The aim here is to find the biaxial strain in the (001) plane at which Zn3Cd3Te2C2 (Cmm2) has a mean nearest-neighbour distance of 2.315 Å, to within 0.002 Å, using PBE in VASP. Runs can be carried out at 0, +1.2, +2.4 and +3.6 % but not in between or beyond these settings.

A first calculation at +1.2 % yields 2.327 Å. So far the value is too high. Since stretching a crystal usually moves its atoms apart, the next run moves to the side that this points to, with 0 %, and gives 2.314 Å. This is close enough to the target of 2.315 Å, within the tolerance, and the search ends after two runs.